Aim: find the biaxial strain in the (001) plane at which YFe2Ge2 (I4/mmm) has a maximum lasting d-shell moment of 0.503 μB, within 0.007 μB. Calculations with PBEsol+DMFT in w2dynamics. The crystal structures were relaxed beforehand with PBEsol. The DMFT results are for the paramagnetic state at 600 K. Only the following settings are open for runs: 0, +0.75, +1.5 and +2.25 %.

The first calculation, at 0 %, yields 0.618 μB. The starting setting was the end of the available range, and its value was too high. The search can move in one direction only. Next: +0.75 %, giving 0.553 μB. A linear estimate gives about +1.33 %. Run at +1.5 %, nearest possible: 0.503 μB. That meets the target 0.503 μB within tolerance. Search stopped after three runs.